How to set the biaxial strain in the (001) plane so that GeSiC2 (P-4m2) reaches a chosen density

To find the biaxial strain in the (001) plane that brings the density of GeSiC2 (P-4m2) to 4.62 g/cm³ (within 0.01 g/cm³), I ran a series of PBE calculations with VASP. Only the following settings are available for the runs: -2.25, -1.5, -0.75 and 0 %.

The run at -2.25 % is the starting point, and it yields 4.71 g/cm³. The value so far is too high. Since stretching a crystal usually lowers its density, the next setting to try is -1.5 %, and that gives 4.67 g/cm³.

From the last two results, a straight line hits the target at roughly -0.56 %. The nearest setting, -0.75 %, gives 4.62 g/cm³. That is within the tolerance, so the search stops here.